Which of 10 crystals that contain calcium has an effective electron mass of 0.39 mₑ within 0.02 mₑ? To answer this, candidates were calculated one after another using PBE+D3(BJ) as implemented in GPAW. Earlier calculations provide the minimum direct gap for every candidate. These values are collected in the following table.

| candidate | minimum direct gap (eV) |
|---|---|
| CaZrI2O2 (P4mm) | 2.3 |
| CaMgCd2Cl8 (P2/m) | 3.8 |
| Ca2Sb2Te5 (P-3m1) | 0.4 |
| Ca4BiI5 (I4/mmm) | 1.7 |
| Rb2CaH2Cl2 (P4/mmm) | 3.7 |
| CaCdF4 (P4/nmm) | 2.8 |
| K2CaH2Cl2 (P4/mmm) | 3.5 |
| CaPb2I6 (P3m1) | 2.3 |
| K2CaH2Br2 (P4/mmm) | 3.6 |
| CaSnO2 (P4mm) | 1.7 |

For crystals that contain calcium, earlier calculations indicate that the effective electron mass is mostly larger where the minimum direct gap is larger. This relation informed the order in which candidates were examined.

For CaMgCd2Cl8, taken first, the result is 0.46 mₑ. The value lies above the target. The next candidate, K2CaH2Br2, has a smaller minimum direct gap of 3.6 eV and yields 0.83 mₑ. That K2CaH2Br2 lies further from the target than expected shows that the minimum direct gap is not all that matters. Since the result is too high, a candidate with a smaller minimum direct gap was selected, namely Ca4BiI5 (1.7 eV), which gives 0.40 mₑ. This crystal meets the requirement, and no further candidates were examined.